We search 10 crystals that contain gallium for a band gap of 6.19 eV, within 0.06 eV, using M06-HF calculations in VASP 6.6.1, one candidate after another. Structures were not relaxed with the method used here but earlier, with HSE06.

Each candidate's mean atomic mass is given below. It does not need to be calculated:

```
candidate           mean atomic mass (u)
Sc2AlGa4InAs8 (Pm)                 69.37
Ga2Te3 (Cc)                       104.45
Ga2Se3 (Cc)                        75.27
GaInAsP (Pmm2)                     72.61
Ga2Te2Se (Cc)                      94.72
ScAlGa4In2As8 (Pm)                 73.74
Sc3AlGa4As8 (Pm)                   65.01
GaBAsP (Pmm2)                      46.61
AlGaAsP (Pmm2)                     50.65
AlGa4In3As8 (Pm)                   78.11
```

Among crystals that contain gallium, earlier results show that a higher mean atomic mass mostly goes with a larger band gap. We use this to choose the next candidate.

The first candidate is Sc2AlGa4InAs8, with a band gap of 5.74 eV. Since the result is too low, we pick a crystal with a higher mean atomic mass, namely AlGa4In3As8 (78.11 u), and get 5.36 eV. Contrary to the rule of thumb, the result for AlGa4In3As8 lies further from the target, which shows that mean atomic mass is not all that matters. We carry on. Since the result is too low, we pick a crystal with a higher mean atomic mass, namely Ga2Te3 (104.45 u), and get 6.20 eV. Here the search ends, since this is the crystal we wanted.